**The strain along [100] under uniaxial stress at which Si3Ge3N8 (Pm) reaches a target minimum direct gap**

At which strain along [100] under uniaxial stress does the minimum direct gap of Si3Ge3N8 (Pm) come to 3.212 eV, within 0.004 eV? Calculations with PBE+D3(BJ), run in Quantum ESPRESSO 7.5, are used to find out. These calculations start from structures that had already been relaxed with PBE. Runs can be carried out at -0.5, 0, +0.5 and +1 %, and nowhere in between.

A first run at 0 % yields 3.189 eV.

As the result is too low and the direction is not yet known, a further run is made at −0.5 %. This gives 3.211 eV.

As this is within the tolerance around the target, the search ends.